## Picking a crystal by its longitudinal speed of sound from among crystals of space group P4/mmm

Among 10 crystals of space group P4/mmm, I looked for a longitudinal speed of sound of 5.88 km/s to within 0.10 km/s, calculating one candidate at a time with PBEsol in the unnamed code. Here is the mean nearest-neighbour distance of each candidate, as found in earlier calculations.

| candidate | mean nearest-neighbour distance (Å) |
|---|---|
| BaSrTa2O6 | 2.18 |
| TiAl5Ir | 2.58 |
| HfTiPb2O6 | 2.14 |
| NbAl5Co4 | 2.48 |
| NbAl5Ni4 | 2.51 |
| Cs2PtI4 | 2.97 |
| Nb3AlCu2 | 2.74 |
| Al2PtRu | 2.60 |
| CdPtTeSe | 2.76 |
| TiAl2Ru3 | 2.60 |

In earlier results for crystals of space group P4/mmm, a larger mean nearest-neighbour distance is mostly paired with a lower longitudinal speed of sound. I used that pattern to decide which candidate to try. First up is BaSrTa2O6, with a longitudinal speed of sound of 6.11 km/s. Since the value is too high, I chose NbAl5Co4, with a mean nearest-neighbour distance of 2.48 Å, which is larger. The result is 7.25 km/s. With NbAl5Co4, the value went the wrong way despite the rule of thumb. Clearly the mean nearest-neighbour distance is not the whole story, and the search continues. Since the value is too high, I chose CdPtTeSe, with a mean nearest-neighbour distance of 2.76 Å, which is larger. The result is 3.79 km/s. A linear estimate points to a mean nearest-neighbour distance of roughly 2.59 Å. Among the remaining crystals, TiAl5Ir is closest at 2.58 Å, and its result is 6.25 km/s. That is too high, so next comes a crystal with a larger mean nearest-neighbour distance: Al2PtRu, with 2.60 Å. It gives 5.86 km/s. That value is what I was looking for, so the search ends with this crystal.